**Screening crystals with the zinc-blende structure for a target cohesive energy**

This section follows a search through 10 crystals with the zinc-blende structure for a cohesive energy of 2.602 eV/atom, with a tolerance of 0.070 eV/atom, where each candidate was calculated in turn with Hartree-Fock in VASP 6.6.1. Each structure entered these calculations after a prior relaxation with r2SCAN. The following table gives the known mean atomic mass of each candidate.

```
candidate	mean atomic mass (u)
BAs	42.87
GaSb	95.74
ZnTe	96.49
MgSe	51.64
AlN	20.49
GaN	41.87
GaAs	72.32
CaSe	59.52
GaP	50.35
InP	72.90
```

For crystals with the zinc-blende structure, previous results indicate that the cohesive energy is mostly lower when the mean atomic mass is higher, and the search made use of this.

Starting with GaSb, the calculation yields 1.416 eV/atom.

The value is too low, which points to a crystal with a lower mean atomic mass, and MgSe, whose mean atomic mass is 51.64 u, yields 2.570 eV/atom.

This is the crystal that was sought, and the search ends here.